Calculations with HSE06@PBE in GPAW are used to find, among 12 crystals of 5 elements, a crystal with a band gap of 3.73 eV, within 0.20 eV. The candidates are treated one at a time. The crystal structures used in these calculations had previously been relaxed with PBEsol. The following table lists the known mean atomic mass of each candidate.

<table>
<tr><th>candidate</th><th>structure</th><th>mean atomic mass (u)</th></tr>
<tr><td>Cs6RbKI4Br4</td><td>C2/m</td><td>109.33</td></tr>
<tr><td>MgZnSiGeO6</td><td>R3</td><td>28.64</td></tr>
<tr><td>Al5GaAsPN4</td><td>P3</td><td>30.55</td></tr>
<tr><td>MgZn2Al2Si3N8</td><td>Pm</td><td>25.33</td></tr>
<tr><td>Rb3Ge3I6Br2Cl</td><td>Cm</td><td>95.40</td></tr>
<tr><td>SrLiAlIn2P4</td><td>P-42m</td><td>52.79</td></tr>
<tr><td>Ca2MgZnI2N2</td><td>Cmm2</td><td>56.46</td></tr>
<tr><td>SrLi2TaNbO7</td><td>P4/nmm</td><td>40.61</td></tr>
<tr><td>BaNaRePbO6</td><td>F-43m</td><td>64.97</td></tr>
<tr><td>Li4H8Br3ClO4</td><td>Pm</td><td>18.75</td></tr>
<tr><td>Cs2LiIrC6N6</td><td>Fm-3m</td><td>38.82</td></tr>
<tr><td>LiBe2BO3F2</td><td>R32</td><td>13.53</td></tr>
</table>

The choice of candidates draws on earlier results for crystals of 5 elements, which indicate that a higher mean atomic mass mostly goes together with a smaller band gap. The search begins with Ca2MgZnI2N2, for which the calculation gives 1.71 eV. To raise the result, a candidate with a lower mean atomic mass is selected, namely Al5GaAsPN4 (30.55 u). It yields 1.42 eV. Against the expected tendency, Al5GaAsPN4 takes the value further from the target. Evidently, the mean atomic mass does not determine the outcome on its own. Since the result falls short of the target, the next candidate is chosen with a lower mean atomic mass. This is LiBe2BO3F2, with a mean atomic mass of 13.53 u, and its calculation yields 8.08 eV. Drawing a straight line through the two most recent results, the target corresponds to a mean atomic mass of roughly 24.65 u. Among the candidates left, MgZn2Al2Si3N8, with 25.33 u, lies closest, and its calculation gives 3.61 eV. The deviation from the target lies within the tolerance. This crystal is accordingly the one sought, found after four runs.